Using MACE-MPA-0 in MACE 0.3.16, I calculate the surface energy of 12 films with (110) faces that contain boron one by one until one comes to 1.5 J/m², within 0.1 J/m². Before starting, I list the mean nearest-neighbour distance of the candidates, which earlier calculations have already provided.

```
candidate       crystal structure    film  mean nearest-neighbour distance (Å)
MnCoB4(110)                  Pmm2   4.7 Å                                 1.75
Fe2CoNiB2(110)               Fmm2   7.2 Å                                 2.05
Fe3CoB2(110)                 Fmm2   3.6 Å                                 2.01
AlB2P3(110)                Cmc2_1  10.3 Å                                 2.01
BaB6(110)                   Pm-3m  15.0 Å                                 1.92
FeCoB(110)                   Fmmm   5.3 Å                                 2.06
CrB(110)                 I4_1/amd   6.1 Å                                 1.92
FeNiB(110)                   Fmmm   3.6 Å                                 2.00
AlRe2B2(110)                 Cmmm  11.7 Å                                 2.07
Fe3NiB2(110)                 Fmm2   7.2 Å                                 2.07
BP(110)               zinc blende   6.4 Å                                 1.89
MnFeB8(110)                  P2/m  10.0 Å                                 1.76
```

Earlier results for films with (110) faces that contain boron show that those with a larger mean nearest-neighbour distance mostly have a higher surface energy. I use this to choose the next candidate.

The first candidate is BaB6(110), and its surface energy comes out as 1.9 J/m². This is too high, so I take a crystal with a smaller mean nearest-neighbour distance next: BP(110), whose mean nearest-neighbour distance is 1.89 Å. It gives 1.7 J/m². Since the value is too high, I move to MnFeB8(110), whose mean nearest-neighbour distance is smaller at 1.76 Å. The result is 2.0 J/m². With MnFeB8(110) I am further from the target than before, against the rule of thumb. Mean nearest-neighbour distance is not all that matters here, and I keep searching. I need a lower value, so I go to a crystal with a smaller mean nearest-neighbour distance. For MnCoB4(110), with 1.75 Å, I get 1.5 J/m². This is the crystal I was looking for, so the search ends after four runs.